Adjusting thickness of a film with (110) faces to reach a set electron affinity for Mg3ZnO4 (P4/mmm)

Calculations with r2SCAN in the unnamed plane-wave code serve to determine the thickness of a film with (110) faces at which Mg3ZnO4 (P4/mmm) reaches an electron affinity of 1.93 eV, within 0.01 eV. Structures used here come from an earlier relaxation with PBEsol. The accessible settings are limited to 4.2, 6.3, 8.5 and 10.6 Å, and no intermediate values can be run.

A first run at 4.2 Å yields 2.13 eV. With the first run at the end of the available range and its result too high, all remaining candidates lie on one side. 8.5 Å is tried next and gives 1.93 eV. That result lies within the tolerance, so the search stops here after two runs.